Which share of Al replaced by Ga gives AlH3 (Fd-3m) the wanted formation energy

The goal is the share of Al replaced by Ga that brings the formation energy of AlH3 (Fd-3m) to 0.0719 eV/atom, with a tolerance of 0.0100 eV/atom. The runs use PBE in GPAW 26.7.0. For this question, the workflow performs runs at 0, 25, 50, 75 and 100 % and at no intermediate setting.

Starting at 75 %, the calculation gives 0.2096 eV/atom. To find the direction after a result above the target, we run at 25 % and obtain 0.0680 eV/atom. With the result inside the tolerance around the target of 0.0719 eV/atom, the search finishes after two runs. Between the runs, exactly 0.0719 eV/atom corresponds to about 26.4 % by interpolation.